The aim here is to find the biaxial strain in the (11-20) plane for which Zr3Hf3Al6C10 (P3m1) has a mean nearest-neighbour distance of 2.1603 Å, within 0.0010 Å, using r2SCAN calculations in VASP. Runs are limited to 0, +1.5, +3 and +4.5 %, and no intermediate settings are available.

At 0 %, the starting point, the result is 2.1346 Å. Physically, stretching a crystal usually moves its atoms apart. As the value so far is too low, the next run was made with +3 %, which yields 2.1544 Å. The last two results define a straight line that meets the target at about +3.9 %. At +4.5 %, the nearest setting available, the value is 2.1606 Å. This lies within the tolerance, and the search is complete after three runs in total.

The following table collects all of these runs in the sequence in which they were performed.

| strain (%) | mean nearest-neighbour distance (Å) |
|---|---|
| 0 | 2.1346 |
| 3 | 2.1544 |
| 4.5 | 2.1606 |